This search runs through 11 crystals that contain selenium to find a product of resistivity and mean free path of 34.209 ×10⁻¹⁶ Ω m², allowing 1.000 ×10⁻¹⁶ Ω m². Calculations with PBE+D3(BJ) in VASP 6.6.1 are done for one crystal at a time. The table lists the Fermi velocity of each candidate, taken from earlier calculations.

| candidate | mean Fermi velocity (×10⁵ m/s) |
|---|---|
| VSe2 (R-3m) | 3.346 |
| TiSe2 (CdI2 type) | 4.198 |
| ZrTeSe (P3m1) | 4.229 |
| VSe2 (R3m) | 2.232 |
| TaSe2 (R-3m) | 5.319 |
| TaSe2 (R3m) | 2.760 |
| NbSe2 (R3m) | 2.619 |
| NbSe2 (R-3m) | 4.740 |
| GeSe2 (CdI2 type) | 3.344 |
| TaSe2 (CdI2 type) | 5.712 |
| PdTeSe (P3m1) | 6.296 |

The choice is guided by earlier results for crystals that contain selenium. In these, a higher Fermi velocity mostly accompanies a smaller product of resistivity and mean free path.

For the first candidate, NbSe2 (R-3m), the calculated product of resistivity and mean free path is 13.999 ×10⁻¹⁶ Ω m². This is too low, so a crystal with a lower Fermi velocity is next: TaSe2 (R3m), with 2.760 ×10⁵ m/s. It gives 17.102 ×10⁻¹⁶ Ω m². Since the value is too low, the search moves to a lower Fermi velocity. VSe2 (R3m), with 2.232 ×10⁵ m/s, gives 34.867 ×10⁻¹⁶ Ω m². This crystal is the one sought, and the search ends.